Below, the biaxial strain in its plane is varied for ZrHf2TiBr4N4 (single layer) until its minimum direct gap lies within 0.007 eV of 1.230 eV. The calculations were done in GPAW with LDA. Calculations are available only at the following settings: 0, +0.75, +1.5 and +2.25 %.

Starting at 0 %, we obtain 1.333 eV. The first run was made at an extreme setting, and the result was above the target. Only one side of the range is left to try. With +1.5 % the value is 1.231 eV. With this result the target of 1.230 eV is met, and the search ends.